Which of the crystals that contain strontium meets a target elastic constant C11

Which of 11 crystals that contain strontium has an elastic constant C11 of 137 GPa, within 9 GPa? The elastic constant C11 is calculated with SevenNet-l3i5 in SevenNet, one candidate at a time.

For every candidate, earlier calculations provide the formation energy, listed below.

| candidate | formation energy (eV/atom) |
|---|---|
| Sr2ZrSnO6 (P4/mmm) | -2.69 |
| Sr2NbRuO6 (P4/mmm) | -2.32 |
| SrZn2Ga2 (P4/nmm) | -0.36 |
| SrTiO3 (cubic perovskite) | -3.14 |
| BaSrTi2S6 (P4/mmm) | -1.58 |
| Sr3Nb2SnO9 (P4/mmm) | -2.56 |
| Sr2Ti2P2OF2 (I4/mmm) | -2.40 |
| Sr3HfNb2O9 (P-3m1) | -2.93 |
| Sr2ZrTiO6 (P4/mmm) | -3.15 |
| Sr4Al3GaGe4 (P-6m2) | -0.49 |
| Sr2NbGaO6 (P4/mmm) | -2.61 |

The choice is guided by a trend seen earlier for crystals that contain strontium: those with a higher formation energy tend to have a lower elastic constant C11.

First up is Sr3Nb2SnO9, which gives 315 GPa. That is too high, so a crystal with a higher formation energy is next: Sr4Al3GaGe4, whose formation energy is -0.49 eV/atom. It gives 92 GPa. Since the value falls short, we turn to BaSrTi2S6, with a lower formation energy of -1.58 eV/atom. The result is 136 GPa. This crystal meets the target, so the search is done.